## Screening crystals that contain palladium by Debye temperature

Here the task is to find, among 13 crystals that contain palladium, a crystal with a Debye temperature of 284 K, within 9 K. The Debye temperature is calculated in UPET 0.3.1 with PET-OMat-S, candidate by candidate. The table below lists the volume per atom of each candidate, taken from calculations made earlier.

| candidate | volume per atom (Å³) |
|---|---|
| Li2Pd7Pt7 (Cm) | 15.00 |
| CuPdSn2 (P-3m1) | 20.04 |
| Ni3Pd (R-3m) | 12.09 |
| Ni3PdSiGe (Pmma) | 12.55 |
| InCoAgPd (P3m1) | 16.71 |
| CoNi2PdB4 (Pm) | 8.63 |
| Li4NiPdAs4 (C2/m) | 17.68 |
| Zr2PdPtSiGe (Pmm2) | 19.36 |
| Au5Pd3Sn8 (P-3m1) | 22.55 |
| ScInPd2 (Heusler) | 17.86 |
| CoPdGe2 (P2_1/c) | 14.84 |
| CaPd2 (cubic Laves) | 19.32 |
| Pd6SiGe2 (P-6) | 15.15 |

The choice of candidates rests on earlier results for crystals that contain palladium: in these, a larger volume per atom usually comes with a lower Debye temperature.

1. First, CuPdSn2 is calculated. Its Debye temperature comes out as 196 K.
2. This is too low, so a crystal with a smaller volume per atom comes next: InCoAgPd, with a volume per atom of 16.71 Å³. It gives 226 K.
3. A straight line through the last two results suggests a volume per atom near 10.27 Å³. CoNi2PdB4, at 8.63 Å³, is the nearest remaining candidate and yields 557 K.
4. The last two results, joined by a straight line, point to a volume per atom of about 15.29 Å³. The next candidate is Pd6SiGe2, whose volume per atom of 15.15 Å³ comes closest, and it gives 280 K.

The result agrees with 284 K within the tolerance, which identifies this crystal as the one sought.